**Search for a target change in volume per atom among point defects in crystals that contain lanthanum**

Out of 9 point defects in crystals that contain lanthanum, I wanted one whose change in volume per atom came to -1.87 % within 0.20 %. I ran PBEsol calculations in CP2K 2026.2, one candidate after another.

I started from the distance to the site's neighbours values that earlier calculations had produced for the candidates:

| candidate | crystal structure | defect | mean distance to neighbours (Å) |
|---|---|---|---|
| La3Al11 | Immm | 11.1% Hf | 3.356 |
| La2BiO2 | I4/mmm | 10% C | 2.360 |
| LaPd2Sb2 | P4/nmm | 12.5% Pb | 2.763 |
| LaTiSi2 | Pmc2_1 | 25% Nb | 2.674 |
| La2TaNbO8 | C2 | Y-doped, cell of 24 atoms | 2.396 |
| KLaTa2O6 | Fm-3m | 8.33% F | 2.134 |
| LaRh3B | Pm-3m | 25% Al | 2.332 |
| LaY3Se4 | Pm-3m | Lu-doped, cell of 32 atoms | 2.773 |
| LaSn3 | Cu3Au type | Sb-doped, cell of 32 atoms | 3.415 |

I relied on a trend seen in earlier results for point defects in crystals that contain lanthanum: a larger distance to the site's neighbours mostly came with a smaller change in volume per atom.

1. The first candidate was LaPd2Sb2 with 12.5% Pb, and its change in volume per atom came out as 0.84 %.
2. Since the value was too high, I went for La3Al11 with 11.1% Hf, with a larger distance to the site's neighbours of 3.356 Å. It came out at -1.92 %.

With this crystal inside the tolerance, the search was complete after two runs.